# Choosing the biaxial strain in the (100) plane at which SiGeC14 (Imm2) attains a required band gap

At which biaxial strain in the (100) plane does the band gap of SiGeC14 (Imm2) reach 1.45 eV, to within 0.03 eV? Calculations with PBE in CP2K 2026.2 are used to find out. Only the settings -0.75, 0, +0.75 and +1.5 % are available for calculation.

At 0 %, the starting point, the result is 1.80 eV. The result exceeds the target, but it does not tell us which way to go. A second run at +0.75 % gives 1.63 eV.

A straight line through the last two runs reaches the target at about +1.54 %. The nearest available setting is +1.5 %, which gives 1.46 eV. This is within the tolerance of the target, and the search is complete.

Below, the runs just described are listed in the order in which they took place.

<table>
<tr><th>strain (%)</th><th>band gap (eV)</th></tr>
<tr><td>0</td><td>1.80</td></tr>
<tr><td>0.75</td><td>1.63</td></tr>
<tr><td>1.5</td><td>1.46</td></tr>
</table>